We searched for the pressure that brought the lattice parameter a of WS2 (P6_3/mmc) to 3.179 Å, within 0.002 Å, using GFN1-xTB calculations performed with tblite. The grid of settings comprised 0, 1, 2 and 3 GPa only.

Starting at 3 GPa, we obtained 3.169 Å. The value obtained so far was too low. Since pressure usually shortens the lattice parameters, the next run used 2 GPa, which gave 3.179 Å. This lay close enough to the target of 3.179 Å, and the search stopped after two runs.